### Determining the share of Al replaced by Ga that yields a target lattice parameter a in TiAl3O6 (R3)

This section seeks the share of Al replaced by Ga for which TiAl3O6 (R3) attains a lattice parameter a of 4.9934 Å, allowing a deviation of 0.0090 Å. The lattice parameter a is calculated with PBEsol using Quantum ESPRESSO. Runs were possible at 0, 33.3, 66.7 and 100 % only, and the discussion below is confined to these settings.

As a starting point, the calculation at 100 % gives 5.0553 Å. The value obtained at the extreme setting used first is too high. This leaves only the settings on one side to be examined, beginning with 66.7 %, for which the calculation gives 4.9924 Å. This is sufficiently close to the target value of 4.9934 Å, and the search ends here. Between the runs, interpolation gives about 67.2 % as the setting at which the value would be exactly 4.9934 Å.